Mean nearest-neighbour distance among crystals that contain ruthenium

Among 9 crystals that contain ruthenium, one is sought whose mean nearest-neighbour distance equals 2.7213 Å to within 0.0080 Å. Candidates are calculated in turn with PBE, using VASP.

The candidates, together with their known mean atomic mass, are as follows:

```
candidate           mean atomic mass (u)
PtRu4 (I4/mmm)                    119.87
CoNiRu (I4mm)                      72.90
Hf2NiRu (Heusler)                 129.19
NbRuO4 (Cmmm)                      43.00
NiIrRu2 (P3m1)                    113.26
Ta2FeRu (P4/mmm)                  129.70
TiTaRu2 (Heusler)                 107.74
Ir3Ru (Cu3Au type)                169.43
TaCo2Ru (P4/mmm)                   99.97
```

The selection is guided by a trend found earlier for crystals that contain ruthenium: those with a higher mean atomic mass tend to have a larger mean nearest-neighbour distance. The search begins with NbRuO4. Its mean nearest-neighbour distance is calculated to be 2.0135 Å. Since the value is too low, Ta2FeRu is calculated next, its mean atomic mass (129.70 u) being higher. The result is 2.6848 Å. As the result falls short of the target, the next candidate should have a higher mean atomic mass. Ir3Ru, with 169.43 u, gives 2.7252 Å. This value agrees with the target of 2.7213 Å within the tolerance, so this crystal is the one sought.